The question is which of 9 crystals that contain nitrogen has a density of 4.39 g/cm³. A tolerance of 0.30 g/cm³ is allowed. Each candidate is calculated one at a time with PBE in VASP.

For every candidate, the mean atomic mass is already known. It is listed below.

```
candidate,structure,mean atomic mass (u)
Sc2GaInN4,P1,41
InSn2N,P6_3/mmc,92
Hf2CN,R-3m,96
YAlIn2N4,P3m1,50
TiNb4N5,I4/mmm,49
TaRuN2,P-6m2,78
Nb8CN7,P-3m1,53
YAl3N4,C2/m,28
Ga4AsPN2,P3m1,52
```

We limit the rule to crystals that contain nitrogen. For these, earlier results show that a higher mean atomic mass mostly means a higher density. The next candidate is chosen accordingly. The first calculation is for InSn2N. It yields 7.07 g/cm³. The value is too high. We choose TaRuN2, whose mean atomic mass is lower, at 78 u. It returns 11.99 g/cm³. The value for TaRuN2 moved further from the target. The tendency with mean atomic mass does not hold here. The search proceeds. A crystal with a lower mean atomic mass is needed because the last value is too high. The choice falls on YAl3N4 (mean atomic mass 28 u), which gives 4.49 g/cm³. This crystal is the one we were looking for. The search ends.